The target is a minimum direct gap of 0.74 eV within 0.10 eV. Candidates are 12 crystals of space group C2, calculated successively with PBE in GPAW. Earlier calculations give the mean nearest-neighbour distance of each candidate:

```
candidate	mean nearest-neighbour distance (Å)
Al2Cu2TeSe3	2.460
GaAlAs2	2.486
SrZrAl6O12	1.815
Al2Cu2Se3S	2.350
CdHg2Te3	2.750
YSc2Al2InN6	2.141
Al2Ag2TeSe3	2.518
LaYTa2O8	1.989
BiSbS3	2.537
Y2TaNbO8	1.964
Si2GeSnO8	1.683
Al2Au2TeSe3	2.493
```

Among crystals of space group C2, a larger mean nearest-neighbour distance has mostly gone with a smaller minimum direct gap in earlier results, and this guides the search. The calculation begins with SrZrAl6O12 and yields 3.30 eV. The value is too high. Al2Cu2TeSe3, with a larger mean nearest-neighbour distance (2.460 Å), gives 0.80 eV. After two runs, Al2Cu2TeSe3 gives 0.80 eV and meets the target.